# Selecting a crystal by Young's modulus from a set of crystals that contain chlorine

We want to find, among 9 crystals that contain chlorine, a crystal with a Young's modulus of 32.4 GPa, allowing 0.5 GPa either way. The Young's modulus is calculated one candidate after another with vdW-DF-C09 in SIESTA 5.4.2.

For each candidate, the volume per atom has been calculated before, and we gather these values in the table below.

```
candidate	structure	volume per atom (Å³)
CdCl2	CdI2 type	23.981
MgCl2	CdI2 type	21.913
CaCl2	R-3m	26.162
CdCl2	R-3m	23.933
HgCl2	R-3m	24.633
ZnCl2	R-3m	20.486
MnCl2	R-3m	21.604
MgCd2Cl6	P-31m	23.368
Cs2ClF	P4/mbm	29.387
```

For crystals that contain chlorine, earlier results indicate that volume per atom and Young's modulus mostly run against each other. A larger volume per atom tends to mean a smaller value of Young's modulus, and we let this steer the search.

For MgCd2Cl6, our first candidate, the result is 34.3 GPa.

This is too high, so we turn to a crystal with a larger volume per atom: CdCl2 (CdI2 type), whose volume per atom is 23.981 Å³. It gives 32.5 GPa.

This crystal is therefore the one we were looking for.